Matching a target effective hole mass within a set of crystals that contain aluminium

Sought: which of 14 crystals that contain aluminium has an effective hole mass of 0.50 mₑ, within 0.02 mₑ. The effective hole mass is calculated with mBJ in VASP, one candidate at a time. Prior to these calculations, all structures had been relaxed with PBEsol. Known minimum direct gap of the candidates, from previous calculations:

| candidate | minimum direct gap (eV) |
|---|---|
| Al5As2P3 (I-4m2) | 2.4 |
| AlIn2AsP2 (I-4m2) | 1.8 |
| YScAl2O6 (Imm2) | 5.0 |
| Al2AsP (Pmn2_1) | 2.3 |
| AlBN2 (P3m1) | 6.0 |
| ScAl2InN4 (P3m1) | 2.5 |
| ScAl6GaN8 (C2/m) | 3.9 |
| Al2GaIn2N5 (R3m) | 1.7 |
| Al5As3P2 (R3m) | 2.9 |
| AlBAsN (R3m) | 1.5 |
| Al4As3P (Amm2) | 2.1 |
| Al4Sb3As (P-43m) | 1.6 |
| YSc2AlN4 (I4/mmm) | 1.3 |
| YAl2InN4 (P3m1) | 2.4 |

Earlier results for crystals that contain aluminium show that those with a larger minimum direct gap mostly have a larger effective hole mass. This was used to guide the choice. For AlIn2AsP2, taken first, the effective hole mass is 0.27 mₑ. Since the last value falls short of the target, a candidate with a larger minimum direct gap is chosen. Al5As3P2 (2.9 eV) gives 0.37 mₑ. The last two results, joined by a straight line, point to a minimum direct gap of about 4.3 eV. Nearest among those left is ScAl6GaN8 (3.9 eV), which gives 0.59 mₑ. Between 2.9 eV and 3.9 eV is where the minimum direct gap of the wanted crystal is expected to lie, according to the results obtained and the rule followed. No untried candidate is found there, so the search is ended without a match. Of the crystals computed, ScAl6GaN8 came closest, at 0.59 mₑ. In total, three runs were made.